Here we search 11 crystals of three elements for a longitudinal speed of sound of 2.93 km/s, allowing 0.10 km/s either way. Every calculation is a PET-OMat-S run in UPET, made for one candidate before moving on. We begin with the mean nearest-neighbour distance of each candidate, known from previous calculations and set out below.

```
candidate     structure  mean nearest-neighbour distance (Å)
Co2Ni4P3           Amm2                               2.2212
Co3PbN            Pm-3m                               2.1306
Ti3NbCo12          Cmmm                               2.5197
Zr2FeAu3           R-3m                               2.7719
LaSnPb2          P4/mmm                               3.4696
HfTa2N3            P2/m                               2.2108
FeNi6Pd          P4/mmm                               2.4925
AlInPt5          P4/mmm                               2.6162
TaMoC2            P-3m1                               2.2328
ZrHfN2             P3m1                               2.2626
LiCeBi     half-Heusler                               2.9790
```

We are guided by earlier results for crystals of three elements: within this group, a larger mean nearest-neighbour distance mostly goes with a lower longitudinal speed of sound.

For the first candidate, Ti3NbCo12, we obtain a longitudinal speed of sound of 6.05 km/s.

That is too high, so we turn to a crystal with a larger mean nearest-neighbour distance: LaSnPb2, whose mean nearest-neighbour distance is 3.4696 Å. It gives 2.76 km/s.

The result is below the target. The next candidate should have a smaller mean nearest-neighbour distance, and LiCeBi, at 2.9790 Å, gives 3.23 km/s.

After three runs, the position is as follows. The search rule and the values already obtained place the wanted mean nearest-neighbour distance between 2.9790 Å and 3.4696 Å, yet no remaining candidate lies within those limits. The nearest we came was LaSnPb2, with 2.76 km/s.